This part asks at which pressure the lattice parameter c of Mn2FeSnC (P4/mmm) comes to 3.7895 Å, with a tolerance of 0.0020 Å. To answer this, calculations were run with SevenNet-0 in SevenNet 0.13.0. Only a fixed set of settings is available for the runs, namely 0, 2, 4 and 8 GPa.

Starting at 2 GPa, the calculated value is 3.8187 Å.

At this stage the value is too high. Since pressure usually shortens the lattice parameters, the search moved to 8 GPa, and the calculation there gave 3.7903 Å.

With this value inside the tolerance, the search is finished.